**Finding a target mean nearest-neighbour distance for LiPbN (P4_2/mmc) by varying the pressure**

At which pressure does the mean nearest-neighbour distance of LiPbN (P4_2/mmc) reach 2.075 Å, within 0.003 Å? We answer this with calculations using PET-MAD-S 1.6 in UPET. Runs are available at 0, 1.5, 3, 4.5 and 6 GPa and at no other settings.

Our starting point is 1.5 GPa, which gives 2.119 Å.

It helps to recall that pressure usually brings the atoms closer together. With the value too high, this points us toward 4.5 GPa, which gives 2.089 Å.

From a linear estimate through the last two runs we get about 5.9 GPa, so we run at the nearest available setting, 6 GPa. It gives 2.075 Å.

This result is close enough to the target, so the search stops after three runs.